Calculations with PBE in GPAW 26.7.0 are used to find the share of Se replaced by S at which ZrSnSe4 (single layer) has a work function of 5.792 eV, to within 0.009 eV. Structures relaxed previously with LDA were used for these calculations. No settings other than 0, 25, 50 and 75 % were considered in the runs.

Starting at 50 %, a value of 5.845 eV is obtained.

The value exceeds the target, but the direction of change cannot be told from a single run. A further run at 0 % gives 5.762 eV.

The target is estimated at about 18 % by a straight line through the last two points. A run at 25 %, the nearest available setting, gives 5.797 eV.

This result lies within the tolerance, so no further runs are made.

All runs described above are listed below in the order in which they were made.

| share replaced (%) | work function (eV) |
|---|---|
| 50 | 5.845 |
| 0 | 5.762 |
| 25 | 5.797 |